Choosing the strain along [010] under uniaxial stress at which TiNbSi2Ge2 (C2) attains a required volume per atom

We want the strain along [010] under uniaxial stress at which TiNbSi2Ge2 (C2) has a volume per atom of 14.62 Å³, within 0.01 Å³. To find it, runs are made with PBEsol in GPAW 26.7.0. Calculations can be run only at the following settings: -2.4, -1.6, -0.8 and 0 %.

Starting at 0 %, we obtain 14.90 Å³. As things stand the result is too high. We know that stretching a crystal usually gives it more volume, and this points towards -0.8 %. That setting gives 14.81 Å³.

A linear estimate from the last two runs puts the target at roughly -2.49 %. We therefore run at -2.4 %, the closest available setting, and obtain 14.62 Å³. That is close enough to the target to count, and the search ends here.

For reference, the runs are gathered below in the sequence in which they were performed.

```
strain (%),volume per atom (Å³)
0,14.90
-0.8,14.81
-2.4,14.62
```